**A target substitution energy among point defects in crystals that contain silicon**

Among 13 point defects in crystals that contain silicon, we look for one with a substitution energy of -0.56 eV, to within 0.10 eV. Each candidate is calculated in turn with SevenNet-l3i5, using SevenNet.

From earlier calculations we already know the change in volume per atom of every candidate. They are collected here.

```json
[
  {"candidate": "MoSi4C5", "crystal structure": "P3m1", "defect": "Sb-doped, cell of 40 atoms", "change in volume (%)": 2.41},
  {"candidate": "Mg2SiO4", "crystal structure": "P-3m1", "defect": "Bi-doped, cell of 42 atoms", "change in volume (%)": 3.58},
  {"candidate": "Nb5Si3", "crystal structure": "P6_3/mcm", "defect": "As-doped, cell of 32 atoms", "change in volume (%)": 0.66},
  {"candidate": "Si2Sn", "crystal structure": "Cm", "defect": "Ga-doped, cell of 36 atoms", "change in volume (%)": -1.24},
  {"candidate": "Co8Si7Ge", "crystal structure": "R3", "defect": "Ni-doped, cell of 32 atoms", "change in volume (%)": 0.32},
  {"candidate": "Ni3PtSi4", "crystal structure": "Pm", "defect": "Ag-doped, cell of 32 atoms", "change in volume (%)": 2.55},
  {"candidate": "MgSiN2", "crystal structure": "R-3m", "defect": "Zn-doped, cell of 28 atoms", "change in volume (%)": 0.42},
  {"candidate": "Si5Ge3", "crystal structure": "P3m1", "defect": "P-doped, −3% biaxial strain in the (0001) plane, cell of 32 atoms", "change in volume (%)": 0.11},
  {"candidate": "CoSi", "crystal structure": "P2_13", "defect": "W-doped, cell of 32 atoms", "change in volume (%)": 2.75},
  {"candidate": "TiCoSi", "crystal structure": "P-62m", "defect": "As-doped, cell of 27 atoms", "change in volume (%)": 0.65},
  {"candidate": "SiO2", "crystal structure": "P4_2/mnm", "defect": "Al-doped, cell of 24 atoms", "change in volume (%)": 1.78},
  {"candidate": "Si7Sn", "crystal structure": "I-42m", "defect": "Ga-doped, cell of 32 atoms", "change in volume (%)": -1.05},
  {"candidate": "HfPtSi", "crystal structure": "Pnma", "defect": "Ag-doped, cell of 24 atoms", "change in volume (%)": 0.67}
]
```

In earlier results for point defects in crystals that contain silicon, the change in volume per atom and the substitution energy mostly rise together: a larger change in volume per atom tends to come with a higher substitution energy. This informs which candidate we take.

1. For As-doped TiCoSi, the first candidate, the substitution energy is 0.04 eV.
2. That is too high, so we turn to a crystal with a smaller change in volume per atom: Ni-doped Co8Si7Ge, whose change in volume per atom is 0.32 %. It gives 0.28 eV.
3. Contrary to the rule of thumb, Ni-doped Co8Si7Ge took us further from the target. The change in volume per atom alone does not decide the outcome, and we carry on. Since the value is too high, we pick a candidate with a smaller change in volume per atom. That is P-doped Si5Ge3, at 0.11 %, which yields 0.17 eV.
4. We are above the target, so we move to a smaller change in volume per atom and take Ga-doped Si7Sn (-1.05 %). The result is -0.52 eV.

This crystal satisfies the requirement, and we can stop after four runs.